Candidates from crystals of space group R-3m with a target maximum zone-centre phonon frequency without LO shift

Which of 13 crystals of space group R-3m has a maximum zone-centre phonon frequency without LO shift of 255.71 cm⁻¹, within 10.00 cm⁻¹? The maximum zone-centre phonon frequency without LO shift is calculated for one candidate at a time with MACE-MPA-0 in MACE 0.3.16. Previously calculated volume per atom for each candidate:

| candidate | volume per atom (Å³) |
|---|---|
| Li4ZnP2 | 18.10 |
| InAlN2 | 10.73 |
| Nb2NiIrSi2 | 16.40 |
| CsBiO2 | 20.65 |
| Ti2CO | 10.11 |
| Mg6SnO7 | 10.55 |
| CdSnTe2 | 30.72 |
| KAsO2 | 14.70 |
| VSnO2 | 14.11 |
| MnCdO2 | 12.64 |
| Ti4VN5 | 9.34 |
| Co2NiRuSi4 | 11.26 |
| Mg4CdTe4Se | 25.97 |

In earlier results for crystals of space group R-3m, the maximum zone-centre phonon frequency without LO shift is mostly lower when the volume per atom is larger. This is used to choose the next candidate.

For Ti2CO, the first candidate, the maximum zone-centre phonon frequency without LO shift comes out as 555.94 cm⁻¹. This is too high, so the next candidate has a larger volume per atom: CsBiO2, with 20.65 Å³. It gives 337.15 cm⁻¹. A linear estimate from the last two results gives a volume per atom of about 24.57 Å³. The closest remaining candidate is Mg4CdTe4Se (25.97 Å³), which yields 256.19 cm⁻¹. This is the crystal sought, and the search ends.